Pressure and the lattice parameter c of In2NiCu2Ag (P-6m2)

We search for the pressure that brings the lattice parameter c of In2NiCu2Ag (P-6m2) to 5.50 Å within 0.01 Å, using PBE in VASP 6.6.1. The setup permits calculations at 0, 1.5, 3 and 4.5 GPa and at no other settings.

The first run, at 1.5 GPa, gives 5.47 Å. The current result is too low, and pressure usually shortens the lattice parameters. The search therefore tries 0 GPa next and obtains 5.50 Å. That meets the target of 5.50 Å within the tolerance, and the search stops.